This search looks for the strain along [010] under uniaxial stress that brings the density of NiRuWMo (Pmm2) to 13.34 g/cm³, to within 0.01 g/cm³, using PBEsol in VASP. Because runs can only be performed at -1.6, -0.8, 0, +0.8 and +1.6 %, the question comes down to choosing among these settings.

To begin with, a run at +1.6 % gives 13.21 g/cm³. It is known that stretching a crystal usually lowers its density. Since the value found so far is too low, the search shifts accordingly to 0 %, where the result is 13.30 g/cm³. A linear estimate from the last two runs points to roughly -0.71 %, so the next run uses the nearest available setting, -0.8 %, and yields 13.34 g/cm³. This is within the tolerance of the target value, so no further runs are needed.